Finding the strain along [110] under uniaxial stress that gives HfO2 (rutile) a chosen volume per atom

We want the strain along [110] under uniaxial stress that brings the volume per atom of HfO2 (rutile) to 12.55 Å³. A deviation of up to 0.01 Å³ is accepted. The runs use PBEsol, in Quantum ESPRESSO. Bear in mind that the runs are limited to 0, +1, +2 and +3 %.

We start at 0 %. The result is 12.47 Å³. So far the value is too low. Since stretching a crystal usually gives it more volume, the search moves to +2 %. The result is 12.65 Å³. A linear estimate from the last two points puts the target near +0.9 %. We run at +1 %, the closest setting on offer, and get 12.56 Å³. That lies within the tolerance. The search is complete after three runs.